## Adjustment of pressure to reach a specified volume per atom for La4Ni3O8 (I4/mmm)

For La4Ni3O8 (I4/mmm), the pressure yielding a volume per atom of 13.03 Å³ to within 0.03 Å³ is sought. PBEsol calculations with VASP 6.6.1 are used for this purpose. No settings other than 0, 2, 4, 6 and 8 GPa were available for the calculations.

A value of 13.19 Å³ results from the initial calculation at 0 GPa. The current value was too high. Given that pressure lowers the volume per atom, a run at 4 GPa was carried out, and 12.87 Å³ was found. A straight line through the last two runs reaches the target at about 2.0 GPa. The nearest available setting, 2 GPa, gives 13.02 Å³. The result falls within the tolerance, and the search was terminated at this point.